Out of 9 crystals of space group R3m, the search looks for one with an effective hole mass of 0.487 mₑ ± 0.020 mₑ. Each candidate is calculated in turn with PBE in GPAW. Values of minimum direct gap from earlier calculations are available for all candidates and are shown here.

```
candidate   minimum direct gap (eV)
AlAuAsCl                       0.90
GeS                            0.49
SrCaTeS                        2.32
GeSnS2                         0.35
BaSnO2                         2.39
CdPbSe2                        1.52
MgHgS2                         0.80
Zr2NiPtSn2                     1.04
AlGa3SbP3                      0.54
```

In earlier results for crystals of space group R3m, the effective hole mass was mostly larger when the minimum direct gap was larger. This tendency is used to select among the candidates.

For MgHgS2, the first crystal calculated, the effective hole mass is 0.306 mₑ. Too low, so the search moves to a larger minimum direct gap. CdPbSe2, with 1.52 eV, gives 0.619 mₑ. A linear estimate from the last two results places the target near a minimum direct gap of 1.22 eV. The closest remaining candidate is Zr2NiPtSn2, at 1.04 eV, which yields 0.592 mₑ. As the result exceeds the target, the next candidate should have a smaller minimum direct gap. AlAuAsCl, with 0.90 eV, yields 0.325 mₑ. The search ended without a match. Taken together, the results so far and the search rule place the wanted crystal at a minimum direct gap between 0.90 eV and 1.04 eV, but none of the untried candidates falls in that range. The closest result was that of Zr2NiPtSn2, at 0.592 mₑ.